This entry records a search for the pressure at which TlGe2AsN4 (I-4) has a density of states near the Fermi level of 0.67 states/eV per atom, to within 0.01 states/eV per atom. All runs use LDA in SIESTA. Calculations could be carried out only at the following settings: 0, 2, 4 and 8 GPa.

The series began at 8 GPa, with a result of 0.46 states/eV per atom. Because the first run was made at the extreme setting and its result was too low, the search can proceed in one direction only. The run at 4 GPa followed and gave 0.63 states/eV per atom. The direction was correct but the step too small. Continuing to 2 GPa gave 0.67 states/eV per atom. The target is thus met within the tolerance, and the search concludes.

A complete record of the runs, arranged in the order in which they were performed, is given below.

| pressure (GPa) | DOS within 0.2 eV of the Fermi level (states/eV per atom) |
|---|---|
| 8 | 0.46 |
| 4 | 0.63 |
| 2 | 0.67 |